Search over the strain along [110] under uniaxial stress for a target maximum zone-centre phonon frequency without LO shift of AlCuTe2 (I-42d)

We searched for the strain along [110] under uniaxial stress that brought the maximum zone-centre phonon frequency without LO shift of AlCuTe2 (I-42d) to 315.99 cm⁻¹, within 0.70 cm⁻¹, using SevenNet-l3i5 calculations performed with SevenNet 0.13.0. The grid of settings comprised -2.4, -1.2, 0, +1.2 and +2.4 % only.

The initial setting was +1.2 %, giving 304.96 cm⁻¹. A second run was needed to determine the direction, because the value was too low. At 0 % it gave 308.36 cm⁻¹. From the last two points, a linear estimate put the target at roughly −2.7 %. The closest setting, −2.4 %, was used next and gave 315.71 cm⁻¹. With this result inside the tolerance, the search ended.